**Biaxial strain in the (0001) plane needed for a given volume per atom in Zr3HfNb2N6 (P3m1)**

This search looks for the biaxial strain in the (0001) plane at which the volume per atom of Zr3HfNb2N6 (P3m1) comes to 11.342 Å³, to within 0.010 Å³. PBEsol calculations, run in the unnamed plane-wave code. The grid of settings is fixed at -1, -0.5, 0, +0.5 and +1 %, so every run has to use one of these.

At 0 % the result is 11.283 Å³.

Current result: too low. Because stretching a crystal usually gives it more volume, +0.5 % is the setting to try next. The run gives 11.344 Å³.

That meets the target of 11.342 Å³ within tolerance. Search closed after two runs.

Interpolated setting for exactly 11.342 Å³: about +0.484 %.